**Screening films that contain gallium for a target band gap**

Goal: find which of 17 films that contain gallium has a band gap of 1.966 eV, within 0.090 eV. We calculate the band gap one candidate at a time with PBE in Quantum ESPRESSO.

The mean nearest-neighbour distances of the candidates come from earlier calculations and are listed below.

| candidate | crystal structure | film | mean nearest-neighbour distance (Å) |
|---|---|---|---|
| GaN(110) | zinc blende | 6.4 Å | 1.91 |
| GaP(110) | zinc blende | 5.8 Å | 2.36 |
| LiGaO2(110) | P4/mmm | 6.4 Å | 1.93 |
| GaFe3(111) | Cu3Au type | 6.3 Å | 2.53 |
| LiSc2Ga2(100) | P4/mbm | 13.7 Å | 2.72 |
| Ga2O3(100) | – | 12 Å, Ga at the surface | 1.89 |
| Li2GaPTe(110) | – | 10 Å, Li at the surface | 2.54 |
| GaIn5P6(10-10) | P31m | 12.5 Å | 2.49 |
| AlGaO3(0001) | R-3 | 8.9 Å | 1.87 |
| MnGaNi2(100) | I4/mmm | 5.7 Å | 2.48 |
| AlGa4P5(100) | Imm2 | 3.9 Å | 2.30 |
| Li2La3Ga4(10-11) | – | 9 Å, Li at the surface | 2.79 |
| GaAlN2(010) | Cm | 6.3 Å | 1.85 |
| Ga2AsP(11-20) | P3m1 | 5.9 Å | 2.39 |
| GaInAsP(11-20) | R3m | 10.3 Å | 2.49 |
| GaIn2As2P(11-20) | P3m1 | 4.2 Å | 2.48 |
| HfVGa(001) | – | 7 Å, Ga at the surface | 2.66 |

The choice follows a trend from earlier results: in films that contain gallium, the mean nearest-neighbour distance and band gap mostly move in opposite directions, so a larger mean nearest-neighbour distance points to a smaller band gap.

MnGaNi2(100) goes first, with a band gap of 0.000 eV.

Below target, so a smaller mean nearest-neighbour distance is next: AlGaO3(0001) (1.87 Å) gives 3.476 eV.

Above target, so a larger mean nearest-neighbour distance is next: AlGa4P5(100) (2.30 Å) gives 2.005 eV.

That settles it. This crystal is the one sought, found after three runs.